The question was at which thickness of a film with (010) faces the work function of Ni2SiGe (P2_1/m) reaches 4.745 eV, within 0.002 eV. We answered it with LDA calculations in CP2K 2026.2. Before these calculations, all structures had already been relaxed with PBEsol. Calculations could be set up at 5.1, 6.7, 8.4 and 10.1 Å and at no other settings.

The first run, at 6.7 Å, gave 4.709 eV. Because the value was too low and one run gave no direction, we made a second run at 5.1 Å. It came out at 4.590 eV. The value moved away from the target, and the next run was placed on the other side, at 10.1 Å. It gave 4.744 eV. This was close enough to 4.745 eV, which ended the search after three runs.